Effective electron mass of Zr3HfO8 (P-4m2) as a function of strain along [001] under uniaxial stress

The aim is to find the strain along [001] under uniaxial stress at which the effective electron mass of Zr3HfO8 (P-4m2) reaches 0.976 mₑ, within 0.006 mₑ. This is determined with PBE calculations in Quantum ESPRESSO 7.5. Runs are available at 0, +1.2, +2.4 and +3.6 % and at no intermediate or further settings.

At 0 %, the first calculation gives 0.902 mₑ. With the first run at the edge of the range giving too low a value, the search could only move in one direction. +1.2 % was therefore used next and gave 0.932 mₑ. The straight line through the two most recent results crosses the target at about +3.0 %. At +2.4 %, the nearest setting available, the result is 0.963 mₑ. Since the value moved toward the target but did not reach it, the next run is at +3.6 %, further in the same direction. It gives 0.993 mₑ. The target of 0.976 mₑ lies between the results for +2.4 % and +3.6 %, which are neighbouring settings, but neither result is within the tolerance. The closest is +2.4 %, with 0.963 mₑ. A straight line between the two results reaches the target at about +2.9 %.